The goal is a heat capacity at 300 K of 25.74 J/(K·mol of atoms), within 0.30 J/(K·mol of atoms), found among 10 crystals that contain indium. The heat capacity at 300 K of each candidate is calculated in turn with PBEsol in VASP.

From earlier calculations, we already know the mean nearest-neighbour distance of every candidate. The table lists them.

| candidate | mean nearest-neighbour distance (Å) |
|---|---|
| Al2InN3 (P3m1) | 1.92 |
| Al2GaInN4 (P-42m) | 1.94 |
| TiInN2 (P4/mmm) | 2.20 |
| In2AsP (I-42d) | 2.57 |
| In2AsP (R3m) | 2.57 |
| Al2InP3 (Imm2) | 2.39 |
| Al2InNi3 (P-3m1) | 2.46 |
| TiInAu2 (Heusler) | 2.84 |
| AlIn2Sb2P (I-4m2) | 2.63 |
| Cs2NaInF6 (Fm-3m) | 2.33 |

The choice is guided by earlier results for crystals that contain indium. There, crystals with a larger mean nearest-neighbour distance mostly had a higher heat capacity at 300 K.

The search opens with Al2InP3, whose heat capacity at 300 K is 21.35 J/(K·mol of atoms). That is below the target. A crystal with a larger mean nearest-neighbour distance should help, so AlIn2Sb2P (2.63 Å) is next, giving 23.33 J/(K·mol of atoms). Since the result is too low, we turn to TiInAu2, which has a larger mean nearest-neighbour distance (2.84 Å). It gives 25.56 J/(K·mol of atoms). Found it after three runs. The search ends.